CdSe (rock salt): finding the strain along [001] under uniaxial stress that gives the wanted volume per atom

We look for the strain along [001] under uniaxial stress at which the volume per atom of CdSe (rock salt) reaches 23.526 Å³, within 0.020 Å³, and answer this with MACE-MPA-0 calculations in MACE 0.3.16. At present the workflow accepts just the settings -1.5, -0.75, 0, +0.75 and +1.5 %.

The first run, at +1.5 %, gives 23.835 Å³. The current value is too high, and stretching a crystal usually gives it more volume. The next run therefore uses 0 % and returns 23.666 Å³. By a linear estimate, the target lies at about −1.24 %. The run at −1.5 %, the nearest available setting, gives 23.519 Å³. The value is close enough to 23.526 Å³, so no further runs follow.